### Films that contain zinc: a search by ionisation energy

Using PBEsol in SIESTA, I calculate the ionisation energy of 10 films that contain zinc one by one until one comes to 6.1 eV, within 0.1 eV. For the structures themselves I relied on a prior relaxation with PBE.

The table below lists the band gap of each candidate, taken from earlier calculations.

| candidate | crystal structure | film | band gap (eV) |
|---|---|---|---|
| MgZnO2(11-20) | R-3m | 6.1 Å | 0.9 |
| ZnSiN2(11-20) | P3m1 | 4.6 Å | 1.2 |
| Zn4CdTeS4(010) | R3m | 6.0 Å | 2.1 |
| Zn4CdSeS4(11-20) | R3m | 5.9 Å | 2.4 |
| CaZn2Sb2(11-20) | P-3m1 | 4.5 Å | 1.5 |
| ScZnInO4(11-20) | R3m | 3.4 Å | 2.4 |
| MgZn4Te4Se(100) | Imm2 | 6.5 Å | 1.6 |
| ZnCd4Te5(100) | Imm2 | 4.6 Å | 2.2 |
| ZnSnN2(11-20) | R3m | 8.5 Å | 0.1 |
| ZnAlInO4(11-20) | R3m | 8.2 Å | 1.6 |

I choose the candidates using a trend from earlier results: among films that contain zinc, the ionisation energy is mostly higher where the band gap is larger.

I begin the search with ZnSnN2(11-20) and obtain 5.0 eV.

This is too low, so I take a crystal with a larger band gap next: MgZn4Te4Se(100), whose band gap is 1.6 eV. It gives 5.3 eV.

Too low. The next candidate should have a larger band gap, so I pick Zn4CdSeS4(11-20) (2.4 eV), which gives 6.1 eV.

Zn4CdSeS4(11-20) meets the target with 6.1 eV, after three runs.